Biaxial strain in the (10-10) plane and the maximum zone-centre phonon frequency without LO shift of BN (wurtzite)

This search looked for the biaxial strain in the (10-10) plane that brought the maximum zone-centre phonon frequency without LO shift of BN (wurtzite) to 1127.97 cm⁻¹, within 2.00 cm⁻¹, using PBEsol calculations in VASP. Runs were possible only at -0.8, 0, +0.8 and +1.6 %.

The first calculation was done at 0 % and gave 1116.50 cm⁻¹. The result lay below the target, and a second point was needed to find the direction. At +1.6 % the value was 1096.47 cm⁻¹.

The straight line through the two latest points met the target at about -0.92 %. At -0.8 %, the nearest available setting, the result was 1127.86 cm⁻¹. Since this lay within the tolerance, the search was complete.